# Shear strain between [110] and [001] as a route to a target maximum zone-centre phonon frequency without LO shift in SrTiO3 (cubic perovskite)

Calculations with PBEsol in VASP serve to find the shear strain between [110] and [001] that brings the maximum zone-centre phonon frequency without LO shift of SrTiO3 (cubic perovskite) to 534 cm⁻¹, to within 1 cm⁻¹. Calculations are available only at 0, +1.12, +2.25 and +3.38 %, so the answer must be chosen from these settings.

The search begins at +3.38 % with a value of 547 cm⁻¹. The value from the first run, made at a limiting setting, exceeds the target. The search therefore continues on the only side left, where +2.25 % gives 543 cm⁻¹. The last two points, joined by a straight line, meet the target at roughly −0.3 %. The closest available setting is 0 %, with a result of 533 cm⁻¹. With this result inside the tolerance, the search stops.